Goal: a transverse strain of −0.20 % for Si5SnC6 (P3m1), within 0.02 %, by choice of strain along [0001] under uniaxial stress. The runs are done with PBE in VASP. The calculations can be set up for the following settings and no others: -2, -1, +1 and +2 %.

At −1 %, the first calculation yields 0.11 %. So far the result is too high. We know that a crystal that is stretched in one direction usually shrinks across it. This points to +1 % as the next setting, which gives −0.10 %.

The last two runs define a line that meets the target near +2.0 %. Running at +2 %, the nearest setting, gives −0.19 %. The result lies within the tolerance, and the target of −0.20 % is met after three runs.